For HfS2 (CdI2 type), we look for the pressure that brings the lattice parameter a to 3.51 Å, within 0.01 Å. The runs are done with HSE06+D3 in VASP. Runs can only be done at 0, 2, 4 and 8 GPa. Nothing in between is available.

Starting at 0 GPa, the calculation returns 3.62 Å. So far the result is too high. It is known that pressure usually shortens the lattice parameters. This points to 4 GPa as the next setting, and it gives 3.56 Å. A straight line through the two latest runs crosses the target at about 7.3 GPa. The run at 8 GPa, nearest to this, gives 3.51 Å. This lies within the tolerance, and the search ends.